Using GPAW 26.7.0 at the HSE06@PBE level, we looked for a crystal among 11 crystals that contain selenium whose minimum direct gap is 0.8 eV, within 0.1 eV, one calculation at a time. Relaxation of the structures had been done with PBE ahead of these runs.

For all candidates the mean atomic mass is already available:

\begin{tabular}{lrr}
\hline
candidate & structure & mean atomic mass (u) \\
\hline
TaNbSe5 & Pmn2\_1 & 96 \\
LaNbSe4 & I4\_1/a & 91 \\
Zn4TeSe3 & Cm & 78 \\
ZnCd3Se2S2 & Pm & 78 \\
Mg2Hg4SeS5 & P3m1 & 91 \\
NaSbSe2 & P2/c & 76 \\
TlAgSe & Pnma & 130 \\
SiSnSe4 & Fmm2 & 77 \\
ZnCdPb6Se8 & P2/m & 128 \\
Pb6Se5S & C2/m & 139 \\
KBiP2Se6 & P2\_1 & 78 \\
\hline
\end{tabular}

Among earlier results for crystals that contain selenium, those with a higher mean atomic mass mostly have a smaller minimum direct gap, which guides the choice here.

The first candidate is LaNbSe4, with a minimum direct gap of 1.8 eV. Too high. A higher mean atomic mass should help, so Pb6Se5S (139 u) comes next, giving 0.8 eV. This meets the target of 0.8 eV, so it is the crystal in question.